We search 14 crystals of space group R-3m for one with a maximum zone-centre phonon frequency without LO shift of 732.2 cm⁻¹, within 10.0 cm⁻¹. One candidate at a time is calculated with PBE+D3(BJ) in CP2K. The mean atomic mass is known for all candidates and is given below.

```
candidate  mean atomic mass (u)
Sb2Te3                   125.26
Sb2Te2Se                 115.54
ZnPb3S4                  101.90
BaCaO2                    52.35
Ca2Hg3Si                 118.34
LiAlO2                    16.48
Ca2Hg3Sn                 133.44
LiInO2                    38.44
Sb2S3                     67.94
AgSbS2                    73.44
Sb                       121.76
AgBiS2                    95.24
LiBiO2                    61.98
LiAsO2                    28.46
```

For crystals of space group R-3m, earlier results give a useful rule: when the mean atomic mass is higher, the maximum zone-centre phonon frequency without LO shift is mostly lower. The choice below follows this rule. The first candidate is Ca2Hg3Si. Its maximum zone-centre phonon frequency without LO shift comes out as 234.2 cm⁻¹. To raise the result, we choose a lower mean atomic mass. The candidate LiAlO2 (16.48 u) gives 735.4 cm⁻¹. This result is within the tolerance, so this is the crystal being sought.